### A hunt through point defects in crystals that contain chlorine for a given change in volume per atom

Can one of 9 point defects in crystals that contain chlorine reach a change in volume per atom of -0.87 %? A match within 0.09 % counts. We test candidates one after another with PBE+D3(BJ), run in the unnamed code.

Past calculations have worked out the distance to the site's neighbours for each of these crystals. The table below collects them.

```
candidate  crystal structure                                                               defect  mean distance to neighbours (Å)
SbI3Cl8                  P-1                                           Se-doped, cell of 36 atoms                           2.4842
TiCl3                    R-3                                                               25% Cd                           2.6041
CdCl2                  P-4m2                                           Cu-doped, cell of 24 atoms                           2.2565
Ir2Br3Cl3                 Pm                                            S-doped, cell of 32 atoms                           2.2486
CaCl2                   R-3m                                           Br-doped, cell of 48 atoms                           2.8851
Ti2BrN2Cl               Pmm2                                            S-doped, cell of 24 atoms                           2.4091
ZrPCl                   P3m1  O-doped, +2.4% biaxial strain in the (0001) plane, cell of 27 atoms                           2.1188
HfTiCl8                   P2                                           Zr-doped, cell of 40 atoms                           2.5000
CuHClF                   R3m   Zn-doped, −1% biaxial strain in the (0001) plane, cell of 32 atoms                           2.5717
```

For point defects in crystals that contain chlorine, earlier results point one way. When the distance to the site's neighbours is larger, the change in volume per atom is mostly larger too. That helps decide which candidate to try. For Zr-doped HfTiCl8, the first candidate, the change in volume per atom is 1.34 %. Too high. Cu-doped CdCl2 has a smaller distance to the site's neighbours, namely 2.2565 Å, so it comes next. It gives -2.22 %. Fitting a straight line to the last two results gives a distance to the site's neighbours of about 2.3488 Å. So S-doped Ti2BrN2Cl is next, at 2.4091 Å. Its result is -0.92 %. So the search has found its crystal. It took three runs.